The aim was to find the strain along [110] under uniaxial stress at which the density of Mg2Pb (antifluorite) reached 5.389 g/cm³, within 0.005 g/cm³. Each run was a PBEsol calculation in VASP 6.6.1. Only -2, -1, 0, +1 and +2 % were available as settings for the runs.

The first calculation was done at +2 % and gave 5.284 g/cm³. The value so far was too low. Since stretching a crystal usually lowers its density, the next run used +1 %, which gave 5.311 g/cm³.

The straight line through the two latest points met the target at about −1.9 %. At −2 %, the nearest available setting, the result was 5.388 g/cm³. The result matched the target of 5.389 g/cm³ within the tolerance, and no further runs were made.